## Finding a crystal with a chosen ionisation energy among films with (010) faces

Among 17 films with (010) faces, one with an ionisation energy of 4.5 eV (tolerance 0.1 eV) is sought. Candidates are calculated one after the other with HSE06 in VASP 6.6.1. Before these calculations, all structures were relaxed with PBEsol. Previous calculations have established the band gap of each candidate. These values are collected here.

| candidate | crystal structure | film | band gap (eV) |
|---|---|---|---|
| Ge5Te2Se2S(010) | Cm | 4.0 Å | 1.403 |
| Si2N2O(010) | Cmc2_1 | 5.5 Å | 4.049 |
| TiSiN2O(010) | Cc | 8.7 Å | 2.971 |
| SnSiO4(010) | Cmmm | 6.4 Å | 3.243 |
| CsSO2F(010) | Pnma | 12.6 Å | 5.859 |
| Ga2InSb2P(010) | Imm2 | 4.3 Å | 0.919 |
| Al4SbAs2P(010) | Cm | 4.1 Å | 2.523 |
| InBr(010) | Cmcm | 12.1 Å | 1.560 |
| Al6As5P(010) | Cm | 18.0 Å | 1.608 |
| AlIn2Sb2P(010) | Imm2 | 4.4 Å | 1.291 |
| NaBS2(010) | P2_1/c | 8.2 Å | 3.261 |
| Ga2HgSe2(010) | – | 9 Å, Se at the surface | 1.398 |
| Al3InBi3As(010) | Cm | 11.1 Å | 0.773 |
| Pb3TeSe2(010) | P2_1/m | 8.8 Å | 1.454 |
| Al2InP3(010) | Imm2 | 5.9 Å | 0.981 |
| Tl2BiSbSe4(010) | C2/m | 10.5 Å | 0.203 |
| Al2In2PN3(010) | Cm | 3.5 Å | 3.024 |

Among films with (010) faces, a larger band gap has mostly gone together with a higher ionisation energy in earlier results. The search uses this as a guide. A first calculation, for Al4SbAs2P(010), yields 6.0 eV. The result lies above the target. We therefore move to a smaller band gap and calculate Al3InBi3As(010) (0.773 eV), which yields 4.7 eV. Following a straight line through the last two results, the target should lie near a band gap of 0.504 eV. The closest remaining candidate, Tl2BiSbSe4(010) at 0.203 eV, gives 4.5 eV. It matches the target of 4.5 eV within the tolerance, and the search stops after three runs.